### How to pick, from crystals of space group Pmc2_1, a crystal with a chosen minimum direct gap

We want to find, among 8 crystals of space group Pmc2_1, a crystal with a minimum direct gap of 0.89 eV, allowing 0.07 eV either way. The minimum direct gap is calculated for one candidate after another with rVV10 in the unnamed plane-wave code.

Here is the mean atomic mass of each candidate, known before the search begins.

```
candidate  mean atomic mass (u)
GeSnSe2                    87.3
H4CSN2                      9.5
H4SeCN2                    15.4
WMoO6                      47.0
GeSnS2                     63.9
AlInP2                     50.9
Ge2SeS                     64.1
Ge2TeSe                    88.0
```

For crystals of space group Pmc2_1, earlier results suggest that a higher mean atomic mass usually goes with a smaller minimum direct gap. This helps us decide which candidate to try.

We start with Ge2SeS. The calculation gives 1.26 eV. Too high. The next candidate should have a higher mean atomic mass, so we take GeSnSe2, at 87.3 u, and get 0.91 eV. We are now close enough to the target of 0.89 eV, and this crystal is the one we wanted.